Adjusting pressure to reach a set mean nearest-neighbour distance for NbInO4 (P-4m2)

At which pressure does the mean nearest-neighbour distance of NbInO4 (P-4m2) come to 2.0161 Å, within 0.0004 Å? This is determined by calculations with PBEsol in VASP. The search is confined to 0, 2, 4 and 6 GPa, since runs are possible at these settings only.

Starting at 6 GPa, the result is 2.0103 Å.

Status: the value is too low. It is known that pressure usually brings the atoms closer together. Setting 4 GPa lies on the side this indicates, and its result is 2.0132 Å.

Fitting a straight line to the last two results puts the target near 2.0 GPa. A run at 2 GPa, the nearest available setting, yields 2.0162 Å.

The search ends at 2 GPa, where the value is 2.0162 Å. Three runs were needed.